Choice of the share of Si replaced by Ti for a wanted volume per atom in SiO2 (P6_3/mmc)

The volume per atom of SiO2 (P6_3/mmc) is to be brought to 20.554 Å³, within 0.400 Å³. The required share of Si replaced by Ti is found by runs with r2SCAN, done in VASP 6.6.1. No settings other than 0, 25, 50, 75 and 100 % can be used for the runs.

A first run at 0 % gives 16.899 Å³. Too low a value was returned by the first run. That run had been made at an extreme setting. For this reason the remaining candidates all lie on one side, and 50 % is taken next. The result is 20.519 Å³. This lies within the tolerance of the target. The search is finished after two runs.